## Screening crystals of space group P4/mmm for a crystal with a given maximum zone-centre phonon frequency without LO shift

Using PET-OMat-S in UPET, we calculate the maximum zone-centre phonon frequency without LO shift of 11 crystals of space group P4/mmm one by one until a value of 394.93 cm⁻¹, within 20.00 cm⁻¹, turns up. For each candidate, the volume per atom from earlier calculations is listed here.

```
candidate,volume per atom (Å³)
La2NiGeO6,11.88
Fe5Ni3Pt2,12.23
SrGaCO2,13.42
AlNiCu2,11.93
Ta2CoCu,14.63
TaFePb2O6,13.21
Mn2GaCoN,10.75
Ir2SiGe,14.45
MnNi5Ir6,12.74
Mg3BN3,10.91
Zn2CdNi,15.30
```

Earlier results for crystals of space group P4/mmm show that those with a larger volume per atom mostly have a lower maximum zone-centre phonon frequency without LO shift. We use this to guide the choice.

For Ta2CoCu, the first crystal calculated, the maximum zone-centre phonon frequency without LO shift is 214.60 cm⁻¹.

Because the result is too low, Ir2SiGe is calculated next. Its volume per atom of 14.45 Å³ is smaller, and it yields 406.09 cm⁻¹.

This crystal meets the target, and the search ends after two runs.